Setting the volume per atom of SnPb4TeS4 (R3m) by strain along [010] under uniaxial stress

Target: a volume per atom of 28.324 Å³ ± 0.020 Å³ for SnPb4TeS4 (R3m). Setting varied: strain along [010] under uniaxial stress. Method: PET-OMat-S in UPET 0.3.1. Runs are available only at 0, +1.5, +3 and +4.5 %.

The first run, at 0 %, gives 28.209 Å³. The last result is too low. Given that stretching a crystal usually gives it more volume, the search continues with +1.5 %. The result there is 28.327 Å³. The value falls inside the tolerance, and the search ends here.